This memo sets out a search among 14 films with (11-20) faces that contain oxygen for an electron affinity of 1.574 eV within 0.100 eV, calculating one candidate at a time with HSE06@PBE in GPAW 26.7.0. Before these calculations, all structures had been relaxed using PBEsol. For each candidate, the band gap from previous calculations is tabulated below.

| candidate | crystal structure | film | band gap (eV) |
|---|---|---|---|
| CaSb2O6(11-20) | P-31m | 7.9 Å | 3.4 |
| AlInO3(11-20) | R3m | 4.9 Å | 2.8 |
| YAlO3(11-20) | R-3c | 5.3 Å | 5.7 |
| Mg2Zn2Se3O(11-20) | – | 8 Å, O at the surface | 3.2 |
| AlAgO2(11-20) | R-3m | 4.3 Å | 2.8 |
| MgO(11-20) | P6_3/mmc | 5.2 Å | 4.5 |
| Al2O3(11-20) | R3m | 9.1 Å | 5.1 |
| MgO2(11-20) | R-3m | 7.9 Å | 4.2 |
| Y3Al3Se2O7(11-20) | – | 8 Å, Se at the surface | 3.8 |
| Y2O3(11-20) | P-3m1 | 3.6 Å | 4.2 |
| InAgGe2O6(11-20) | R-3 | 7.8 Å | 2.5 |
| MgBeO2(11-20) | P3m1 | 4.5 Å | 4.9 |
| ZnCdO2(11-20) | – | 8 Å, Cd at the surface | 2.1 |
| LiGaO2(11-20) | R-3m | 7.3 Å | 4.1 |

Among films with (11-20) faces that contain oxygen, a larger band gap has generally gone with a smaller electron affinity in earlier results, and the search is steered accordingly. AlAgO2(11-20) was calculated first and gives 3.381 eV. Being too high, this points towards a larger band gap. The candidate MgO2(11-20), with a band gap of 4.2 eV, gives 1.670 eV. The result lies within tolerance of the target of 1.574 eV, so the search closes with this crystal.